The pressure is varied until the calculated density of MoSnSeS3 (P3m1) comes within 0.1 g/cm³ of 5.7 g/cm³. All runs use r2SCAN+rVV10 in the unnamed code. No settings other than 0, 1.5, 3 and 6 GPa are accessible to calculation.

A first calculation at 0 GPa gives a value of 5.1 g/cm³.

At this stage the result was too low. It is known that pressure raises the density. Accordingly, the search moved to 1.5 GPa, where the calculated value was 5.3 g/cm³.

The direction was correct, though the step was too small. At 3 GPa, further along, the result is 5.4 g/cm³.

The straight line through the two most recent points crosses the target at about 7.5 GPa. A run at 6 GPa, the nearest available setting, gives 5.7 g/cm³.

This result lies within the tolerance, and the search ended.